The aim was to find the biaxial strain in the (001) plane that brings the density of Rb2SnBr6 (Fm-3m) to 4.17 g/cm³, within 0.01 g/cm³. I calculated it with PBEsol in VASP 6.6.1. Calculations are possible at 0, +0.75, +1.5 and +2.25 % only, and at no other setting.

My first run was at 0 %, and the result is 4.26 g/cm³. The current value is too high. From physics, stretching a crystal usually lowers its density. The next setting is therefore +0.75 %, and there the value is 4.23 g/cm³.

A straight line through the last two runs reaches the target at about +2.25 %. The nearest setting available is +2.25 %, which gives 4.17 g/cm³. This is within the tolerance, so I ended the search here.